To find the strain along [111] under uniaxial stress at which Si (diamond) attains a mean nearest-neighbour distance of 2.3671 Å, within 0.0007 Å, we performed a series of PET-OMat-S calculations with UPET. Since runs are possible only at -0.8, 0, +0.8 and +1.6 %, the answer is restricted to these values.

Starting at +1.6 %, we obtain 2.3708 Å. It is known that stretching a crystal usually moves its atoms apart. As the current result was too high, this pointed to +0.8 % as the next setting, and the run there gave 2.3688 Å. From a linear estimate through the previous two runs, the target should lie at about +0.12 %. The closest setting that can be used is 0 %, and it gives 2.3670 Å. The run at 0 % meets the target with a value of 2.3670 Å, concluding the search after three runs.